# Finding the share of S replaced by Te that gives Cu2HgGeS4 (I-42m) the extinction coefficient at 193 nm we want

So, for Cu2HgGeS4 (I-42m): which share of S replaced by Te brings its extinction coefficient at 193 nm to 1.62, to within 0.03? We'll work it out with r2SCAN, using VASP. The runs are limited to 0, 25, 50, 75 and 100 %, with nothing in between.

Starting at 0 %, we get 1.39.

Here the first run already used the outermost setting and landed too low. With only one side left to try, we take 25 %, and the result is 1.63. That's within the tolerance of the target, so we can stop here.